Formation energy of crystals of four elements: search for a target value

Among 10 crystals of four elements, one with a formation energy of -0.7372 eV/atom, within 0.0600 eV/atom, was sought. Each candidate was calculated in turn with PBEsol in VASP. Each candidate's mean atomic mass, known beforehand, is given in the table below.

```
candidate   structure  mean atomic mass (u)
Ti4AlSbC2       P-6m2                  45.5
LaDyAl2O6         R32                  45.1
Mg4ZnCdO6          Pm                  30.9
KMnIrAs2        I-4m2                  87.2
Li2CoNiO4        C2/m                  24.4
Y3Sc2InSb6       P3m1                 100.2
Mg2Zn3SeS4        R3m                  45.2
Zn3CdSn2O8         Pm                  48.1
NbPt4MoSi6         Pm                  94.8
Sr2VGaN4         P4mm                  44.0
```

Among crystals of four elements, earlier results had shown that the formation energy was mostly higher where the mean atomic mass was higher. The candidates were picked with this in mind.

First, LaDyAl2O6 was calculated: -3.3866 eV/atom. The result was too low. Next came NbPt4MoSi6, with a higher mean atomic mass of 94.8 u, which gave -0.7226 eV/atom. Target met: NbPt4MoSi6, with -0.7226 eV/atom, after two runs.